### Crystals that contain molybdenum screened for a wanted mean nearest-neighbour distance

Which of 10 crystals that contain molybdenum has a mean nearest-neighbour distance of 2.0947 Å, within 0.0200 Å? We calculated the mean nearest-neighbour distance with LDA in GPAW, one candidate at a time. For each candidate, the table gives the known mean atomic mass.

| candidate | mean atomic mass (u) |
|---|---|
| Ti2RuMo (P4/mmm) | 73 |
| CoPtMo2Si8 (P2/m) | 56 |
| HfMoC2 (P-3m1) | 75 |
| VMoC2 (R-3m) | 43 |
| ZrMoS4 (P-6m2) | 53 |
| TaNbMo2 (P2/m) | 116 |
| RuMoGe (P-6m2) | 90 |
| MoTeS (P-3m1) | 85 |
| WMoC2S2 (Cm) | 61 |
| WMoS4 (Pmn2_1) | 68 |

Earlier results for crystals that contain molybdenum show that those with a higher mean atomic mass mostly have a larger mean nearest-neighbour distance. We used this to guide the choice.

We began with RuMoGe, which gives 2.5332 Å. The result exceeds the target. ZrMoS4, with its lower mean atomic mass of 53 u, gives 2.4593 Å. The value is too high. The next candidate, VMoC2, has a lower mean atomic mass of 43 u and gives 2.0830 Å. The result lies within the tolerance. This crystal is the one sought for a target of 2.0947 Å, found after three runs.